Selecting among crystals that contain arsenic by their volume per atom

This page records a search among 10 crystals that contain arsenic for a volume per atom of 13.1 Å³ (tolerance 0.3 Å³). Each candidate was calculated individually with PBEsol+D3(BJ) as implemented in GPAW 26.7.0. Each candidate is listed below together with its known mean atomic mass.

```
candidate,mean atomic mass (u)
Al4AsP3 (Amm2),34.47
Ga3Sb2As (P-4m2),87.94
Al3AsP2 (I-4m2),36.30
AlGaSbAs (P3m1),73.35
ZnPbAsP (P3m1),94.62
NaAsF6 (R-3),26.49
In3SbAsP (P3m1),95.35
AlGaIn2As2P2 (Cmm2),67.27
GaAs (wurtzite),72.32
CsSnAs (P6_3mc),108.85
```

The selection is guided by earlier results for crystals that contain arsenic: in these, a higher mean atomic mass mostly goes with a larger volume per atom.

For Al4AsP3, the first candidate, the calculated volume per atom is 20.6 Å³.

As the result exceeds the target, the search moves to a lower mean atomic mass. The next candidate, NaAsF6 (26.49 u), yields 13.2 Å³.

This crystal meets the target within the tolerance and is the one sought.